Target: a formation energy of -2.3822 eV/atom ± 0.0400 eV/atom for SiP2O7 (P2_1/c). Setting varied: share of P replaced by As. Method: MACE-MPA-0 in MACE 0.3.16. Runs are available only at 0, 25, 50, 75 and 100 %.

At 75 %, the starting point, the result is -1.8144 eV/atom.
Above target. A second point at 25 % is needed to see the direction and gives -2.1982 eV/atom.
From the last two runs, a straight line places the target at roughly 1 %, so the nearest available setting, 0 %, is run next and gives -2.3973 eV/atom.
This is within the tolerance, and the search ends.